**The hunt through films that contain magnesium for a given surface energy**

To find which of 9 films that contain magnesium reaches a surface energy of 1.1 J/m², to within 0.1 J/m², the candidates go through MACE-MPA-0 calculations in MACE 0.3.16 one at a time.

Earlier calculations supply one number per candidate, the mean nearest-neighbour distance:

```json
[
  {"candidate": "MgIn(110)", "crystal structure": "P4/mmm", "film": "11.6 Å", "mean nearest-neighbour distance (Å)": 3.17},
  {"candidate": "MgZnO2(11-20)", "crystal structure": "P3m1", "film": "9.9 Å", "mean nearest-neighbour distance (Å)": 1.95},
  {"candidate": "MgZn5O6(10-10)", "crystal structure": "P31m", "film": "14.8 Å", "mean nearest-neighbour distance (Å)": 1.97},
  {"candidate": "Mg3Zn2O5(001)", "crystal structure": "Immm", "film": "22.5 Å", "mean nearest-neighbour distance (Å)": 2.10},
  {"candidate": "MgZn2P2(11-20)", "crystal structure": "P-3m1", "film": "5.9 Å", "mean nearest-neighbour distance (Å)": 2.47},
  {"candidate": "MgSnAs2(110)", "crystal structure": "I-42d", "film": "6.5 Å", "mean nearest-neighbour distance (Å)": 2.61},
  {"candidate": "MgZnCd2O4(11-20)", "crystal structure": "P3m1", "film": "5.1 Å", "mean nearest-neighbour distance (Å)": 2.02},
  {"candidate": "MgZnCd2S4(11-20)", "crystal structure": "P3m1", "film": "10.0 Å", "mean nearest-neighbour distance (Å)": 2.43},
  {"candidate": "Mg5TeS4(11-20)", "crystal structure": "R-3m", "film": "5.7 Å", "mean nearest-neighbour distance (Å)": 2.58}
]
```

Within films that contain magnesium, earlier results link a larger mean nearest-neighbour distance to a lower surface energy in most cases. That link steers the choice.

We begin with MgZnCd2O4(11-20). Its surface energy comes out as 0.8 J/m². That is too low, so the next candidate should have a smaller mean nearest-neighbour distance: MgZnO2(11-20), at 1.95 Å. It gives 1.1 J/m². That matches the target of 1.1 J/m² within the tolerance, so the search ends with this crystal.